# Choosing among crystals that contain lutetium to match a set band gap

Which of 13 crystals that contain lutetium has a band gap of 1.7 eV, to within 0.2 eV? Calculations with PBE in GPAW, one candidate at a time, answer this.

From previous calculations, the mean nearest-neighbour distance of each candidate is as follows.

```
candidate  structure  mean nearest-neighbour distance (Å)
LuAlIn2       P4/mmm                                3.149
KLuS2           R-3m                                2.836
CsLuS2          R-3m                                2.920
Lu2AlGaO6         R3                                1.997
LuNbTe2        P-3m1                                2.888
LuNbO4          Cmmm                                2.024
LuIn2Si       P4/mmm                                3.017
Lu2GaInO6      P-3m1                                2.162
CsLuTeSe        Pmm2                                2.962
LuGaPb          Imma                                2.915
LuInSi2O7         C2                                1.750
La2LuYO6        P3m1                                2.312
LuZnAlPd       F-43m                                2.838
```

For crystals that contain lutetium, previous results suggest that the band gap is usually smaller when the mean nearest-neighbour distance is larger. This steers the search. We start with LuAlIn2, which gives 0.0 eV. Since the value is too low, a crystal with a smaller mean nearest-neighbour distance comes next. That is KLuS2, at 2.836 Å, and it yields 2.4 eV. The linear estimate from the last two results is a mean nearest-neighbour distance of about 2.927 Å. The closest remaining candidate is CsLuS2, at 2.920 Å, which gives 2.1 eV. The last two results, taken on a straight line, reach the target at a mean nearest-neighbour distance of approximately 3.032 Å. The candidate closest to this value is LuIn2Si (3.017 Å), for which the result is 0.0 eV. The value falls short of the target, which points to a smaller mean nearest-neighbour distance. The next candidate is CsLuTeSe, with 2.962 Å, giving 1.6 eV. This crystal is the one sought, which ends the search after five runs.